The question is what biaxial strain in the (110) plane brings the strain normal to the plane of BaSrHf2O6 (P4/mmm) to -0.5 %, give or take 0.1 %. It is settled by PBEsol calculations in VASP. The choice is restricted to -1.6, -0.8, +0.8 and +1.6 %.

A first run is made at -0.8 %. It gives 0.5 %. The value so far is too high. Since a crystal that is stretched in a plane usually gets thinner across it, the next setting is +0.8 %, on the side this points to. It gives -0.5 %. That meets the target of -0.5 % within the tolerance, so no further runs are needed.